Here the question is which of 13 indium-doped crystals gives a change in volume per atom of 6.275 %. A deviation of 0.200 % is allowed. The change in volume per atom is calculated candidate by candidate, using PBE in VASP 6.6.1. For each candidate, the distance to the site's neighbours has already been calculated. The values are collected below.

```
candidate	crystal structure	defect	mean distance to neighbours (Å)
NaAu2	cubic Laves	In-doped, cell of 24 atoms	2.8011
MgSiN2	R-3m	In-doped, cell of 28 atoms	2.2927
CdSnP2	R3m	In-doped, cell of 28 atoms	2.6285
MgAl3B8	P6/mmm	In-doped, cell of 48 atoms	2.5633
Si3Ge2O10	C2	In-doped, cell of 30 atoms	2.0467
ZrHfSi2O8	I-4	In-doped, cell of 24 atoms	2.0326
Mg3SbAs	Pmm2	In-doped, cell of 30 atoms	3.1067
GaFeO3	R32	In-doped, cell of 40 atoms	2.1746
HfGeO4	I4_1/a	In-doped, cell of 24 atoms	2.0516
V2Mn2O7	C2/m	In-doped, cell of 33 atoms	2.1990
AlGa3Sb4	Pm	In-doped, cell of 32 atoms	2.8299
Hf2SiGeO8	I-4	In-doped, cell of 24 atoms	2.2973
Mg2TiGeO6	R3	In-doped, cell of 40 atoms	2.1665
```

Earlier results for indium-doped crystals show a trend. Those with a larger distance to the site's neighbours mostly have a smaller change in volume per atom. This guides the choice.

In-doped MgAl3B8 is calculated first. The result is 1.436 %. Too low. The next candidate needs a smaller distance to the site's neighbours. That is In-doped ZrHfSi2O8, at 2.0326 Å. Its result is 6.260 %. That is close enough to 6.275 %. So this crystal is the answer. It took two runs.